At what strain along [0001] under uniaxial stress does AlBSbP (P3m1) reach a minimum direct gap of 1.232 eV, within 0.005 eV? I addressed this with a series of PBEsol calculations in Quantum ESPRESSO. Calculations can be carried out only at the following settings: 0, +0.8, +1.6 and +2.4 %.

The initial calculation at 0 % resulted in 1.137 eV. My first run, at an end of the range of settings, fell short of the target. With every remaining setting on one side of it, I continued with +0.8 % and obtained 1.184 eV. A straight line through the last two runs reaches the target at about +1.62 %. The nearest available setting is +1.6 %, which gave 1.219 eV. The last step moved in the right direction but not far enough, so I went on to +2.4 %, which gave 1.233 eV. The result agrees with the target within the tolerance, and the search was complete after four runs.